## Target minimum direct gap in crystals of space group P3m1: candidate search

Target: a minimum direct gap of 2.58 eV, within 0.20 eV, among 16 crystals of space group P3m1. Candidates are calculated one at a time with LDA in ABINIT.

The volume per atom of each candidate is known from earlier calculations:

```
candidate  volume per atom (Å³)
Cd2HgS3                  24.075
Mg3ZnSe4                 24.352
Zn2HgS3                  20.386
Al4GaInN6                11.069
AlBN2                     7.983
AlGa5N6                  10.893
YScGaN3                  11.285
YAl4GaN6                 11.362
AlGa2P3                  19.698
Si5Ge                    19.973
ScGa5N6                  11.488
AlInAs2                  24.656
AlGaB2N4                  8.161
In3AsP2                  25.522
Pb3TeSeS                 28.204
ScAlInN3                 10.399
```

Earlier results for crystals of space group P3m1 show that those with a larger volume per atom mostly have a smaller minimum direct gap. This guides the choice of candidates.

Candidate 1, Zn2HgS3: minimum direct gap 0.64 eV. The value is too low. AlGa5N6, with a smaller volume per atom of 10.893 Å³, comes next and gives 2.42 eV. This crystal matches the target of 2.58 eV. The search ends after two runs.